At which biaxial strain in its plane does the maximum zone-centre phonon frequency without LO shift of GeSn2Se6 (single layer) reach 269.86 cm⁻¹, within 1.00 cm⁻¹? Calculations with PBEsol in GPAW answer this. Calculations are available only at 0, +1.5, +3 and +6 %.

At +6 %, the first result is 247.71 cm⁻¹. A result that is too low at an extreme setting leaves settings on one side only. The search therefore continued with +3 %. This run gave 262.76 cm⁻¹.

The last two runs define a straight line. It meets the target at about +1.6 %. The next run is at +1.5 %, the nearest setting. The result is 270.15 cm⁻¹. The value is within the tolerance of the target, so the search stopped.

A full list of the runs follows. The table keeps the order in which they were made.

| strain (%) | max. phonon at Γ, no LO shift (cm⁻¹) |
|---|---|
| 6 | 247.71 |
| 3 | 262.76 |
| 1.5 | 270.15 |